### The biaxial strain in the (0001) plane at which Si3Ge (R3m) attains a specified minimum optical phonon frequency

The aim is to find the biaxial strain in the (0001) plane at which Si3Ge (R3m) attains a minimum optical phonon frequency of 148.93 cm⁻¹ (tolerance 0.50 cm⁻¹). Calculations with Tersoff in LAMMPS 22 Jul 2025 are used to answer this. The admissible settings are limited to -2, -1, 0, +1 and +2 %.

The run at 0 % returns 144.28 cm⁻¹. Being too low, the result calls for a second run to establish the direction. At −2 %, the value is 148.99 cm⁻¹. This lies within the tolerance, and the search ends here.